Candidates from a set of 13 crystals that contain tungsten are calculated in turn, with PBE+D3(BJ) in GPAW, until one has a formation energy within 0.0200 eV/atom of −0.6772 eV/atom.

Earlier calculations provide the following mean nearest-neighbour distance for the candidates.

```
candidate    structure  mean nearest-neighbour distance (Å)
W4Te3Se5          P3m1                                 2.58
TaNbW2Se8         Pmm2                                 2.56
W4Se7S              Cm                                 2.50
TaWMo2Se8         Pmm2                                 2.54
Nb2W2TeSeS6         Pm                                 2.45
WMoSe4           P-3m1                                 2.53
Nb2W2Se7S         P3m1                                 2.54
Hf3WSe8           Pmm2                                 2.63
HfTaW2S8         P-6m2                                 2.46
W3MoSe2S6           Cm                                 2.42
TiWSe2S2          P3m1                                 2.45
VW3S8             Pmm2                                 2.38
WMo3S8            Pmm2                                 2.40
```

Previous results for crystals that contain tungsten relate the two properties. Those with a larger mean nearest-neighbour distance mostly have a higher formation energy, and this directs the choice. For the first candidate, Nb2W2Se7S, the calculated formation energy is −0.7390 eV/atom. This is too low, so a crystal with a larger mean nearest-neighbour distance is next: TaNbW2Se8, with 2.56 Å. It gives −0.6880 eV/atom. This is the crystal sought. The search ends after two runs.